# Adjusting the strain along [111] under uniaxial stress to obtain the required volume per atom in AlN (zinc blende)

Using Quantum ESPRESSO with PBE, a series of runs is made to locate the strain along [111] under uniaxial stress at which the volume per atom of AlN (zinc blende) matches 10.823 Å³ to within 0.009 Å³. The available runs are restricted to 0, +0.8, +1.6 and +2.4 %.

The search begins at 0 %, where the value is 10.696 Å³.

It is known that stretching a crystal usually gives it more volume. With the present value too low, the search therefore moves to +1.6 %, which returns 10.819 Å³. The target is reached to within tolerance, and the search ends.